We used CP2K with PBE to work out which biaxial strain in the (001) plane gave Al2GaInN4 (Cm) an in-plane stress of 2.5 GPa, allowing 0.6 GPa either way. Only the settings -2, -1, +1 and +2 % are admissible for the calculations.

At −1 %, the starting point, the calculation gave −3.1 GPa. Since more stretching needs more tensile stress, and our value was too low, we went to +2 % next. It came out at 5.7 GPa.

We drew a straight line through the last two points, which hit the target near +0.9 %. We ran at +1 %, the closest setting we had, and got 2.9 GPa. This result was close enough to the target of 2.5 GPa, and the search ended after three runs.